Locating the biaxial strain in the (001) plane at which NbW2MoSi6Ge2 (Pm) attains a given in-plane stress

We seek the biaxial strain in the (001) plane at which the in-plane stress of NbW2MoSi6Ge2 (Pm) equals -4.094 GPa to within 0.800 GPa. The calculations use PET-MAD-S 1.6 as implemented in UPET. Runs are limited to -2, -1, +1 and +2 %, and no intermediate settings are available.

A first calculation is made at +1 % and gives 3.659 GPa. So far the value is too high. It is known that more stretching needs more tensile stress. The search therefore moves to -2 %, which gives -8.767 GPa. A straight line through the last two runs reaches the target at about -0.9 %. The nearest available setting is -1 %, which gives -4.063 GPa. The target value is thus reached within the tolerance, and the search ends at this point.